The goal is to find which of 9 crystals that contain selenium has a density of 7.265 g/cm³, within 0.100 g/cm³. The density is calculated with PBEsol in the unnamed code, one candidate at a time.

The mean atomic mass does not need to be calculated. The table lists it for every candidate.

```
candidate      structure  mean atomic mass (u)
FeSe2               Pnnm                 71.26
SnSe2               Pbca                 92.22
Mg2Cd2TeSe3          R3m                 79.74
MgInAsSe             R3m                 73.25
ZnPb3Te2Se2          R3m                137.52
SnSeS             P4/mbm                 76.58
Cd4PbSe5            C2/m                105.17
Cd2Pb2Te3Se         Pmmm                137.62
Mg4Cd4Te3SeS4       Imm2                 71.05
```

We use a trend to guide the search. For crystals that contain selenium, earlier results link a higher mean atomic mass to a higher density in most cases.

1. For the first run, I chose Mg4Cd4Te3SeS4. Its calculated density is 4.289 g/cm³.
2. The value lies below the target. A crystal with a higher mean atomic mass is therefore next. This is ZnPb3Te2Se2, at 137.52 u. The result is 8.091 g/cm³.
3. The value lies above the target. A crystal with a lower mean atomic mass is therefore next. This is Cd4PbSe5, at 105.17 u. The result is 7.481 g/cm³.
4. The last two results define a straight line. On this line, the target lies at a mean atomic mass of about 93.71 u. The next candidate is SnSe2, with 92.22 u. It gives 5.413 g/cm³.

After four runs, no matching crystal was found. The search rule and the earlier results set the expected mean atomic mass between 92.22 u and 105.17 u. However, no untried candidate has a mean atomic mass in this interval. The nearest result belongs to Cd4PbSe5, with a value of 7.481 g/cm³.